# Selecting from films with (11-20) faces by surface energy

We search 12 films with (11-20) faces for one with a surface energy of 0.45 J/m² to within 0.09 J/m². Candidates are calculated one after another using PBE in CP2K.

Earlier calculations provide the mean nearest-neighbour distance for every candidate. These values are collected below.

| candidate | crystal structure | film | mean nearest-neighbour distance (Å) |
|---|---|---|---|
| InAlN2(11-20) | R-3m | 7.6 Å | 2.0653 |
| SnSe2(11-20) | P6_222 | 10.0 Å | 2.5716 |
| Al2Ni(11-20) | P-3m1 | 5.6 Å | 2.3914 |
| BaSrF4(11-20) | R-3m | 4.3 Å | 2.4657 |
| LaLuO3(11-20) | P3m1 | 5.6 Å | 2.1880 |
| TiMoN2(11-20) | P-3m1 | 9.9 Å | 2.0887 |
| TaNbC2(11-20) | P-6m2 | 5.5 Å | 2.0844 |
| Si3Ge2C(11-20) | P3m1 | 5.4 Å | 2.1657 |
| SnPbSeS(11-20) | R3m | 4.3 Å | 2.7173 |
| HfTaO4(11-20) | R-3m | 7.1 Å | 2.0051 |
| TaNbC(11-20) | P3m1 | 6.2 Å | 2.1126 |
| SnPbTe2(11-20) | R-3m | 4.6 Å | 3.0232 |

Earlier results for films with (11-20) faces show a tendency for the surface energy to be lower when the mean nearest-neighbour distance is larger. This is used to guide the selection. For SnSe2(11-20), the first candidate, the surface energy comes out as 0.22 J/m². The value falls short of the target, so we turn to a smaller mean nearest-neighbour distance and calculate Al2Ni(11-20) (2.3914 Å), which yields 1.43 J/m². The last two results define a straight line that reaches the target at a mean nearest-neighbour distance of about 2.5373 Å. The nearest candidate still available is BaSrF4(11-20), with 2.4657 Å, and its result is 0.41 J/m². No further crystals need to be examined, since this one meets the target within the tolerance.